The aim is to find, among 10 crystals of four elements, a crystal whose minimum direct gap is 3.27 eV, to within 0.10 eV. Candidates are calculated one after the other using PBE in the unnamed plane-wave code. Here are the candidates together with their volume per atom, as found in earlier calculations.

```
candidate          volume per atom (Å³)
YAl6InO12 (P1)                    11.10
MgCd2SeS2 (P3m1)                  26.25
AlGaIn2Se6 (Cm)                   25.35
Si4GePbN8 (Pm)                    12.10
Ba2LuSbO6 (Fm-3m)                 15.04
YSc5In2N8 (R3m)                   12.27
Al4SbAs2P (Amm2)                  24.37
Sr2ZrHfO6 (Amm2)                  14.47
Al3Ga2BN6 (Cm)                    10.20
ZrHf2SnO8 (R3m)                   11.16
```

For crystals of four elements, earlier results point to a simple pattern: the volume per atom and the minimum direct gap tend to move in opposite directions. A larger volume per atom mostly means a smaller minimum direct gap, and the choice follows from that.

Starting with YSc5In2N8, the calculation gives 1.32 eV.

Too low. Moving to a smaller volume per atom, the next choice is Al3Ga2BN6 (10.20 Å³), which yields 3.25 eV.

This crystal is within the tolerance, and the search is complete.